Strain normal to the plane of ZrHf2TiSe8 (P-3m1) as a function of biaxial strain in the (0001) plane

For ZrHf2TiSe8 (P-3m1), we look for the biaxial strain in the (0001) plane that brings the strain normal to the plane to -0.612 %, to within 0.100 %, using rev-vdW-DF2 calculations in Quantum ESPRESSO. Runs can be done only at -2.4, -1.2, +1.2 and +2.4 %, and at no other settings.

At +2.4 %, the first result is -1.179 %. The value so far is too low. Since a crystal that is stretched in a plane usually gets thinner across it, the next run uses +1.2 %, which gives -0.596 %. That falls within tolerance, which finishes the search in two runs.